Screening films that contain oxygen by electron affinity

The aim is to identify, among 12 films that contain oxygen, a crystal with an electron affinity of 4.39 eV within 0.10 eV, calculating the electron affinity of one candidate after another with WC in SIESTA 5.4.2. Atomic positions and cells were taken from a prior relaxation with PBEsol. The table below lists the band gap for each candidate, taken from earlier calculations.

```
candidate       crystal structure    film  band gap (eV)
LiSiNO(100)                Pca2_1   5.2 Å           3.55
MgGeO3(100)                  C2/m  21.3 Å           1.93
MgTaNbO6(101)             P-42_1m   8.4 Å           2.79
ZrTiO4(010)                P2_1/m   7.2 Å           3.22
LaYO3(010)                 P2_1/m   5.6 Å           3.04
MgZn2O3(100)               Cmc2_1  14.6 Å           1.85
LaTaN2O(110)                 Fmmm   5.6 Å           2.01
LiIO3(10-10)                 P6_3   4.7 Å           4.15
SrHf2PbO6(100)              I-42m  11.4 Å           2.95
Lu2O3(0001)                 P-3m1  17.2 Å           3.68
AlInO3(11-20)                 R3m   6.5 Å           1.66
LiNbO3(11-20)                 R3c   7.7 Å           2.80
```

For films that contain oxygen, earlier calculations indicate that where the band gap is larger, the electron affinity is mostly smaller. This trend steers the search.

The search opens with MgTaNbO6(101), for which the result is 4.74 eV.

As the result is too high, the search moves to a larger band gap and takes LaYO3(010) (3.04 eV), which comes out at 0.61 eV.

A straight line through the last two results puts the target at a band gap of about 2.81 eV. Of the candidates left, LiNbO3(11-20) comes nearest, at 2.80 eV, and gives 4.26 eV.

After three runs, the closest result remains that of LiNbO3(11-20), at 4.26 eV. The search rule and the values obtained so far indicate that the wanted crystal has a band gap between 2.79 eV and 2.80 eV, and as no untried candidate lies in that range, the search ends without a match.